**Finding the biaxial strain in the (10-10) plane that gives ZnHgSeS (P3m1) the wanted density**

At which biaxial strain in the (10-10) plane does the density of ZnHgSeS (P3m1) reach 6.50 g/cm³, within 0.01 g/cm³? We answer this with calculations using rVV10+U in VASP. The available settings are -4.5, -3, -1.5 and 0 %, and runs can only be done at these values.

For a start, we try 0 %, which gives 6.22 g/cm³.

So far the value is too low. Here some physics helps: stretching a crystal usually lowers its density. Following that, we try -3 % and get 6.40 g/cm³.

If we draw a straight line through the last two results, it hits the target at about -4.7 %. We run the nearest available setting, -4.5 %, and get 6.50 g/cm³.

Good, that lies within the tolerance of the target value. The search ends here.